**Screening films that contain titanium for a given density of states at the Fermi level**

Among 9 films that contain titanium, which one comes to a density of states at the Fermi level of 0.74 states/eV per atom, within 0.04 states/eV per atom? To find out, r2SCAN calculations are run in the unnamed code, one crystal at a time. From previous calculations, the mean nearest-neighbour distances of the candidates are:

\begin{tabular}{lrrr}
\hline
candidate & crystal structure & film & mean nearest-neighbour distance (Å) \\
\hline
Ti2NiSn(100) & Ama2 & 4.6 Å & 2.4630 \\
ZrTi2N3(010) & Immm & 8.8 Å & 2.0881 \\
TiN(110) & rock salt & 8.9 Å & 2.0392 \\
TiTaSi2(010) & – & 10 Å, Ta at the surface & 2.4602 \\
TiWO4(100) & P-42\_1m & 9.6 Å & 1.8853 \\
Ti2N(110) & I4\_1/amd & 10.2 Å & 2.0077 \\
Ti2TaVSi4(010) & – & 10 Å, V at the surface & 2.4600 \\
Ti3Ag(111) & Cu3Au type & 11.7 Å & 2.8359 \\
Ti2Nb3Si5C10(11-20) & – & 8 Å, Ti at the surface & 1.8966 \\
\hline
\end{tabular}

To choose among the candidates, we use what earlier results show for films that contain titanium: a larger mean nearest-neighbour distance mostly comes with a higher density of states at the Fermi level.

The search begins with Ti2TaVSi4(010), whose density of states at the Fermi level is 0.33 states/eV per atom. Since the value lies below the target, we take Ti3Ag(111), whose mean nearest-neighbour distance is larger at 2.8359 Å. Its result is 1.85 states/eV per atom. A straight line through the last two results puts the target at a mean nearest-neighbour distance of about 2.5614 Å. Of the crystals left, Ti2NiSn(100) comes nearest, at 2.4630 Å, and gives 1.40 states/eV per atom. Since the value lies above the target, we take TiTaSi2(010), whose mean nearest-neighbour distance is smaller at 2.4602 Å. Its result is 0.41 states/eV per atom. Summary after four runs: the wanted crystal should have a mean nearest-neighbour distance somewhere between 2.4602 Å and 2.4630 Å, going by the results and the rule behind the search. The untried candidates all lie outside this range, so the search ends here. The closest value obtained was 0.41 states/eV per atom, for TiTaSi2(010).